## The ionisation energy of SnSe2 (single layer) as a function of biaxial strain in its plane

Using PBEsol in GPAW, I searched for the biaxial strain in its plane that brings the ionisation energy of SnSe2 (single layer) to 6.12 eV, within 0.02 eV. The settings are limited to -1.5, 0, +1.5 and +3 %, so any run has to use one of them.

At 0 %, the first run gave 5.98 eV.

The result lies below the target, but one run says nothing about the direction, so I added a run at +3 %. That gave 6.24 eV.

The last two runs put the target at about +1.6 % on a straight line. At +1.5 %, the nearest available setting, I got 6.12 eV.

Since this lies within the tolerance, no further runs were needed. The search took three runs in total.